Setting the volume per atom of BaFe2As2 (I4/mmm) by strain along [001] under uniaxial stress

The goal is the strain along [001] under uniaxial stress at which BaFe2As2 (I4/mmm) has a volume per atom of 19.06 Å³, to within 0.01 Å³. Each run uses PBEsol in VASP. Only -1.6, -0.8, 0, +0.8 and +1.6 % are open to calculation.

A first calculation at +1.6 % gives 19.12 Å³. The result is too high, and stretching a crystal usually gives it more volume. So 0 % is the next setting. It yields 19.00 Å³. Assuming a straight line through the last two runs, the target falls at about +0.80 %. The nearest setting, +0.8 %, gives 19.06 Å³. That is within the tolerance, so no further run is needed. Total: three runs.